Among 8 crystals that contain tin, one with a bulk modulus of 81.1 GPa (tolerance 2.0 GPa) is wanted. Candidates are calculated singly with PET-OMat-S+D3(BJ) in UPET. Earlier calculations give the following values of formation energy for the candidates.

| candidate | structure | formation energy (eV/atom) |
|---|---|---|
| Cd2GeSnP4 | Aem2 | −0.05 |
| Sn3Se2S4 | P-1 | −0.49 |
| PtSn2S6 | P-3m1 | −0.52 |
| GeSnSeS3 | P3m1 | −0.36 |
| GeSn5C4 | I-4 | 0.68 |
| Rb2SnBr6 | Fm-3m | −1.51 |
| Ge3Sn3N8 | P-6 | 0.01 |
| Ge2Sn2SeS7 | P3m1 | −0.39 |

The choice of candidate follows a trend seen in earlier results for crystals that contain tin: a higher formation energy mostly comes with a higher bulk modulus.

We start with Rb2SnBr6. Its bulk modulus comes out as 14.8 GPa. That is too low, so a crystal with a higher formation energy comes next: Cd2GeSnP4, with a formation energy of −0.05 eV/atom. It gives 64.0 GPa. A linear estimate from the last two results points to a formation energy near 0.46 eV/atom. The closest remaining candidate is GeSn5C4, at 0.68 eV/atom, with a result of 100.8 GPa. That is too high, so a crystal with a lower formation energy comes next: Ge3Sn3N8, with a formation energy of 0.01 eV/atom. It gives 81.9 GPa. This crystal matches the target of 81.1 GPa, and the search ends after four runs.